### CaCdO2 (P4/mmm): determination of the biaxial strain in the (001) plane required for a specified mean nearest-neighbour distance

This memo sets out a search for the biaxial strain in the (001) plane giving CaCdO2 (P4/mmm) a mean nearest-neighbour distance of 2.3764 Å within 0.0030 Å, using PBE calculations in Quantum ESPRESSO. For this study, calculations are possible at 0, +1.2, +2.4 and +3.6 % and at no other setting.

The initial run was made at 0 % and gave 2.3969 Å.

Because the first setting was at the edge of the range and its value was too high, the remaining settings all lie in one direction. +1.2 % follows and returns 2.3760 Å.

The result is within tolerance of the target of 2.3764 Å, and the search closes here.